Which of 11 crystals that contain bromine has an effective electron mass of 0.24 mₑ, within 0.03 mₑ? The effective electron mass is calculated for one candidate at a time with PBEsol in GPAW 26.7.0.

For each candidate, the band gap has already been calculated. The values are as follows.

\begin{tabular}{lr}
\hline
candidate & band gap (eV) \\
\hline
LiMgHBr2 (P2/m) & 3.58 \\
Rb2CdPbBr6 (P4/mmm) & 0.47 \\
CsBrO3 (R3m) & 3.80 \\
Cs2GeSnI4Br2 (Pmmm) & 0.91 \\
AgBi2S3Br (P2\_1/m) & 0.58 \\
K3SiBr7 (P4/mbm) & 1.77 \\
Na5Br2Cl3 (Immm) & 4.22 \\
K6BrCl5 (Cmmm) & 4.42 \\
Cu4BrCl3 (P-43m) & 0.51 \\
Ag5IBrCl3 (Imm2) & 0.52 \\
Ca2AsBr (R-3m) & 1.31 \\
\hline
\end{tabular}

For crystals that contain bromine, earlier calculations indicate that the effective electron mass is mostly larger where the band gap is larger. The selection of candidates follows this trend. For Cu4BrCl3, the first candidate, the effective electron mass comes out at 0.18 mₑ. The value lies below the target, so Cs2GeSnI4Br2, whose band gap of 0.91 eV is larger, is calculated next, giving 0.22 mₑ. As the value meets the target of 0.24 mₑ within the tolerance, the search ends with this crystal.